Selecting, from crystals of space group P-3m1, a crystal of given volume per atom

The question considered here is which of 12 crystals of space group P-3m1 reaches a volume per atom of 23.365 Å³ to within 0.400 Å³. Calculations in VASP with PBE address it, candidate by candidate.

The following table lists the known mean atomic mass of each candidate.

| candidate | mean atomic mass (u) |
|---|---|
| Nb2InAsS4 | 63 |
| Sc2AlN3 | 26 |
| Nb2GaAsS4 | 57 |
| In2Ni3Au | 100 |
| Nb2AlAsS4 | 52 |
| FeNi5 | 58 |
| NiRu2Si6 | 48 |
| Ho3Fe2Ni | 111 |
| HfTaIn2Si2 | 108 |
| Ni2Bi3 | 149 |
| NaLiNi4O6 | 30 |
| RhRu5 | 101 |

As earlier results for crystals of space group P-3m1 show, those with a higher mean atomic mass mostly have a larger volume per atom as well, and this relationship informs the order in which candidates are examined.

The calculation for Nb2InAsS4, taken first, gives 20.394 Å³.

This value is too low, so a crystal with a higher mean atomic mass is considered next: In2Ni3Au, whose mean atomic mass is 100 u. It gives 15.121 Å³.

With In2Ni3Au, the result diverged from the target in spite of the rule of thumb, which suggests that more than the mean atomic mass is involved. To raise the result, a candidate with a higher mean atomic mass is selected, namely Ni2Bi3 (149 u). It yields 23.219 Å³.

With this result, the crystal sought has been found, the target of 23.365 Å³ having been met after three runs.